# Matching a required elastic constant C33 within crystals that contain niobium

Among 9 crystals that contain niobium, which one has an elastic constant C33 of 179.41 GPa to within 8.00 GPa? I find out by calculating candidates one by one with MACE-MPA-0+D3(BJ), in MACE 0.3.16.

For each candidate, the table gives its volume per atom from earlier calculations.

| candidate | volume per atom (Å³) |
|---|---|
| KLiTaNbO6 (R3) | 12.48 |
| KLiNb2O6 (R3) | 12.67 |
| KNbSe3 (R3m) | 26.60 |
| RbLiNb2O6 (R3) | 16.08 |
| CsLiNb2O6 (R3) | 17.64 |
| Ba2YNbO6 (P4/mmm) | 15.45 |
| NaLiTaNbS6 (R3) | 19.84 |
| LuNbSi2O8 (I-4m2) | 10.99 |
| NbGaO4 (P-4m2) | 10.47 |

For crystals that contain niobium, earlier results show that a lower elastic constant C33 mostly comes with a larger volume per atom. This guides my choice among the candidates. For CsLiNb2O6, the first candidate, the result is 48.63 GPa. The result stays under the target, so the next candidate should have a smaller volume per atom. For KLiNb2O6, with 12.67 Å³, I get 183.79 GPa. This crystal fits 179.41 GPa, and it ends the search after two runs.